## Selecting from crystals of space group P4/mmm that contain iridium by entropy at 298 K

We look among 9 crystals of space group P4/mmm that contain iridium for one with an entropy at 298 K of 28.7 J/(K·mol of atoms), within 0.3 J/(K·mol of atoms). The entropy at 298 K is calculated for one candidate at a time, with PET-OMAD-S in UPET 0.3.1. We already know the mean atomic mass of all candidates. The table shows it.

| candidate | mean atomic mass (u) |
|---|---|
| RhIr | 147.56 |
| NbIr | 142.56 |
| AlCuIr2 | 118.74 |
| TiZnIr2 | 124.42 |
| ScAlIr2 | 114.09 |
| IrRu | 146.64 |
| TaCu2Ir | 125.07 |
| AgIr3 | 171.13 |
| Al2RhIr | 87.27 |

Earlier results for crystals of space group P4/mmm that contain iridium show that a higher mean atomic mass mostly goes with a higher entropy at 298 K. This guides the choice.

The first candidate is Al2RhIr. Its entropy at 298 K comes out at 26.3 J/(K·mol of atoms).

Since this is too low, a crystal with a higher mean atomic mass is taken next: ScAlIr2, with a mean atomic mass of 114.09 u, which gives 28.7 J/(K·mol of atoms).

The tolerance is met. The search is complete after two runs.